We want to find the pressure at which AlGa2P2N (Imm2) has a band gap of 0.46 eV, to within 0.01 eV. The calculations use PBE in Quantum ESPRESSO 7.5. Calculations can be done at 0, 5, 10 and 20 GPa and at no other settings.

Starting at 0 GPa, we obtain 0.37 eV. We started at the edge of the range and landed too low. From here the search can only go one way, so we try 10 GPa. This gives 0.52 eV. A straight line through the last two runs reaches the target at about 6.0 GPa. The nearest available setting is 5 GPa, and it gives 0.46 eV. This lands close enough to 0.46 eV, and we stop.